The minimum direct gap of ZrTiO4 (Pmn2_1) depends on the biaxial strain in the (001) plane. Runs with LDA in VASP 6.6.1 are used to find where it comes to 3.333 eV, within 0.007 eV. Before these calculations, all structures were relaxed with a different method, PBEsol. Runs can only be done at -2, -1, 0, +1 and +2 %. Nothing in between is available.

We start at 0 % and obtain 3.312 eV.
With the value too low and no trend from one run, the next calculation at -1 % gives 3.348 eV.
Between the neighbouring settings -1 % and 0 % the result passes 3.333 eV, yet neither lands within the tolerance. -1 % is nearer, at 3.348 eV. By straight-line interpolation, the target would be reached at about -0.6 %.